Selecting from crystals of three elements by volume per atom

The task is to find which of 13 crystals of three elements has a volume per atom of 27.92 Å³, within 0.70 Å³. The volume per atom is calculated for one candidate at a time, with TM in VASP. The table below lists the known mean atomic mass of each candidate.

```
candidate     structure  mean atomic mass (u)
AlGaRu             Fdd2                    66
AlCuPd2          P4/mmm                    76
HfTaIr6           Fm-3m                   189
MgInSb     half-Heusler                    87
ZrHfO4           I4_1/a                    56
Al3GaO6              R3                    25
MgWO4              P2/c                    45
MgCdS2            P-4m2                    50
Ta2Al3Co           R-3m                    84
Hf3SnO8            Immm                    65
AlGa2N3            Imm2                    35
NiPdO2             R-3m                    49
Sn4TeSe3           Cmmm                   105
```

Among crystals of three elements, a higher mean atomic mass mostly goes with a larger volume per atom. The search uses this to pick candidates.

The first candidate is Ta2Al3Co. Its volume per atom comes out as 14.40 Å³.

Too low a value calls for a higher mean atomic mass. The next candidate is Sn4TeSe3, at 105 u. The result is 27.57 Å³.

This value is close enough to the target. No further crystal is checked.